Search among crystals of three elements for a chosen effective electron mass

Among 13 crystals of three elements, one is sought whose effective electron mass lies within 0.060 mₑ of 0.791 mₑ. Candidates are calculated one after the other, using rVV10 in the unnamed code.

Earlier calculations provide these values of the band gap:

| candidate | structure | band gap (eV) |
|---|---|---|
| Ga2Se3S2 | Cm | 0.87 |
| ZnPbO2 | Pmma | 0.69 |
| BiSbS3 | C2/m | 0.60 |
| H3CCl | P2_1/c | 5.10 |
| GePbF4 | P2_1 | 3.71 |
| ScSiTe3 | P-31m | 0.53 |
| Pt3SnS8 | P-3m1 | 0.53 |
| WMo3O12 | Pm | 1.44 |
| ZnSi2H6 | P2_1/c | 2.45 |
| CrMoO6 | P2_1/m | 1.41 |
| Pb2SeS | P4/nmm | 0.36 |
| ZnPb2F6 | I4/mmm | 3.42 |
| CaCl2O4 | Ccce | 2.23 |

The choice is guided by earlier results for crystals of three elements. In these, a larger band gap mostly comes with a larger effective electron mass. The first run is for Pb2SeS. Its effective electron mass is 0.136 mₑ. Below the target. The search turns to CaCl2O4, whose band gap is 2.23 eV, a larger value. Its result is 0.742 mₑ. The crystal meets the target. No further candidates are needed.